With PBEsol in VASP, the longitudinal speed of sound of 15 crystals of space group P-3m1 is calculated in turn to find one within 0.2 km/s of 7.8 km/s. The table lists the volume per atom of each candidate from earlier calculations.

```
candidate  volume per atom (Å³)
Hf3CN2                     11.6
InCu2Au                    15.8
Y3Mg2Al                    25.0
BaAl2C2                    15.0
GeSn2S3                    22.1
Ca2MgTe3                   29.4
LiSbTe2                    27.4
ZrTi2Os3                   15.3
BaMg2P2                    24.5
MgZn2Se3                   19.0
Zr2BC                      13.5
V2C                        10.6
Co2Cu                      10.7
SrCd2P2                    23.2
Li2CuBr3                   19.3
```

The choice is guided by earlier results for crystals of space group P-3m1: where the volume per atom is larger, values of longitudinal speed of sound are mostly lower. First comes Ca2MgTe3, which gives 4.1 km/s. The value is too low, so Zr2BC is tried next for its smaller volume per atom of 13.5 Å³. It gives 7.4 km/s. Linear estimate from the last two results: a volume per atom of about 11.6 Å³. Next is Hf3CN2, nearest at 11.6 Å³, giving 6.2 km/s. Hf3CN2 does not follow the rule of thumb: its result is further from the target. Other factors besides the volume per atom play a part, and the search continues. Since the result is too low, we choose a crystal with a smaller volume per atom. This is V2C, at 10.6 Å³. Its result is 7.8 km/s. That meets the target of 7.8 km/s, and the search stops after four runs.